For B4PN3 (R-3m), we search for the shear strain between [1-100] and [11-20] that gives a mean nearest-neighbour distance of 1.509 Å within 0.001 Å. The runs use PBE+D3(BJ) in GPAW. Calculations are available only at 0, +1.5, +3 and +4.5 %.

Run one uses +4.5 % and gives 1.502 Å. The search began at an end of the available settings. That result falls short of the target. The next candidate is +3 %, on the only side left. It yields 1.505 Å. A straight line through the last two runs reaches the target at about +1.0 %. The nearest available setting is +1.5 %. It gives 1.509 Å. It matches the target of 1.509 Å within the tolerance. No further runs are needed.